To find a crystal with a density of 7.2 g/cm³, within 0.4 g/cm³, among 13 crystals of space group P4/mmm, we calculate the density of the candidates one by one, with PBEsol in the unnamed plane-wave code. For every candidate we already have the mean atomic mass, and the table gives it.

| candidate | mean atomic mass (u) |
|---|---|
| InSb | 118.29 |
| Be | 9.01 |
| Al3Cu | 36.12 |
| Rb2MnF5 | 40.11 |
| HfCo7 | 73.88 |
| TaVN2 | 64.98 |
| BaTiHO2 | 43.64 |
| K | 39.10 |
| Ga2Cu | 67.66 |
| ZnNi | 62.04 |
| BaSrTi2O6 | 41.67 |
| TiAl5 | 30.46 |
| K2PtBr4 | 84.70 |

In earlier results for crystals of space group P4/mmm, the mean atomic mass and the density mostly rise together: a higher mean atomic mass tends to come with a higher density. This informs which candidate we take.

1. The search begins with K2PtBr4, whose density turns out to be 4.2 g/cm³.
2. The result falls short of the target. Next comes InSb, with a higher mean atomic mass of 118.29 u, and it gives 7.0 g/cm³.

That matches the target of 7.2 g/cm³, so this crystal is the one sought.